Which biaxial strain in the (001) plane brings the band gap of AuBr (P4_2/ncm) to 1.113 eV? We accept results within 0.010 eV. Each run is done with CP2K at the rev-vdW-DF2 level. Only the settings -1.6, -0.8, 0, +0.8 and +1.6 % are available for runs.

We start at 0 %. The result is 1.173 eV. Too high so far. We do not yet know which way to move, so we test -1.6 %. This gives 1.044 eV. A straight line through the last two runs reaches the target at about -0.74 %. The nearest available setting is -0.8 %, which gives 1.108 eV. The result falls within the tolerance. The search is done, with three runs in total.